For CuScO2 (R-3m), what pressure gives a mean nearest-neighbour distance of 1.8799 Å within 0.0010 Å? Calculations with PBEsol, done in Quantum ESPRESSO, will tell us. Runs were not possible at arbitrary settings. We could use 0, 2.5, 5 and 7.5 GPa and no others.

We begin at 0 GPa and obtain 1.8885 Å. The result so far is too high. Since pressure usually brings the atoms closer together, the next setting should lie on the side that corrects this, so we ran 5 GPa, which gave 1.8730 Å.

A linear estimate from the last two runs puts the target at roughly 2.8 GPa. The nearest setting available is 2.5 GPa, and the run there yields 1.8805 Å. This meets the target within the tolerance, and the search stops here. All together, three runs were made.